# Identification of a crystal with a given band gap from among crystals that contain caesium

Using PBE in SIESTA 5.4.2, the band gap is calculated for one candidate after another, in order to find which of 13 crystals that contain caesium reaches 0.99 eV within 0.20 eV.

The table below lists the formation energy of each candidate, as obtained in earlier calculations.

\begin{tabular}{lrr}
\hline
candidate & structure & formation energy (eV/atom) \\
\hline
CsAgCl2 & Cmcm & -1.4861 \\
Cs2NaAgF6 & I4/mmm & -2.3464 \\
CsYMn2O6 & P-6m2 & -1.9193 \\
Cs5AgSe3 & P-62m & -1.0713 \\
CsYF4 & R-3m & -3.8001 \\
Cs3Rb3Br2O2 & Fmmm & -1.4929 \\
CsYCdSe3 & Cmcm & -1.4893 \\
Cs4PbBr6 & R-3c & -1.8709 \\
Cs3Rb2I3Br2 & I4/mmm & -2.0173 \\
CsN2 & I4/mmm & -0.3760 \\
CsCu4S3 & P4/mmm & -0.4937 \\
Cs4I3Cl & Im-3m & -2.0133 \\
CsLa2AsC & P4mm & -0.2675 \\
\hline
\end{tabular}

Among crystals that contain caesium, the band gap has in earlier results mostly fallen as the formation energy rises, and the search is guided accordingly. Starting with CsYCdSe3, the calculated band gap is 2.17 eV. As the value exceeds the target, the next candidate should have a higher formation energy. This is Cs5AgSe3, at −1.0713 eV/atom, which gives 0.98 eV. The search is thus complete: this crystal meets the requirement within the tolerance.